A value of the strain along [0001] under uniaxial stress is sought for which Al2Cu4Pt (R3m) has a uniaxial stress of -3.226 GPa, within 0.300 GPa. The uniaxial stress is calculated with PBE using SIESTA 5.4.2. Only the settings -1.6, -0.8, +0.8 and +1.6 % can be used for runs.

A first calculation is made at +1.6 %, with the result 2.762 GPa. So far the value is too high. It is known that more stretching needs more tensile stress, and the search is therefore moved to +0.8 %, where 1.414 GPa results. From a straight line through the two latest points, the target is expected at about -1.95 %. A run at -1.6 %, the nearest possible setting, gives -3.361 GPa. The result agrees with the target, -3.226 GPa, to within the tolerance. The search is therefore stopped.